Calculations (LDA, the unnamed code) are used to find at which strain along [001] under uniaxial stress the transverse strain of YSc2Ga2N5 (Imm2) equals 0.179 %, to within 0.040 %. Calculations can be carried out at -1.6, -0.8, +0.8 and +1.6 % and at no other settings.

Starting at +0.8 %, a value of -0.182 % is found. The value so far is too low. Since a crystal that is stretched in one direction usually shrinks across it, the next setting was taken on the side this indicates: -1.6 %, which gave 0.385 %. The linear estimate is about -0.73 %. Nearest setting: -0.8 %. Result: 0.192 %. This is within the tolerance, and the search ends.